The task is to find the biaxial strain in the (100) plane at which Li2TaNbO6 (Amm2) has a density of 4.66 g/cm³. A deviation of 0.01 g/cm³ is allowed. Each run is a calculation with PBEsol, done in VASP. Calculations are available only at -1.5, -0.75, 0, +0.75 and +1.5 %.

The first run is at 0 %. It gives 4.58 g/cm³.
We have a value that is too low. It is known that stretching a crystal usually lowers its density. This points to -0.75 % as the next setting. That run gives 4.63 g/cm³.
A linear estimate from the last two runs gives about -1.20 %. The nearest available setting is -1.5 %. There we get 4.68 g/cm³.
The search ends without a match. The results for -1.5 % and -0.75 % lie on either side of 4.66 g/cm³. Both miss the tolerance. We report -1.5 %, which comes closest with 4.68 g/cm³. Drawing a straight line between the two results gives about -1.20 % for the target.

The next table sums up every run described above. The order is the order of the runs.

```
strain (%)  density (g/cm³)
0                      4.58
-0.75                  4.63
-1.5                   4.68
```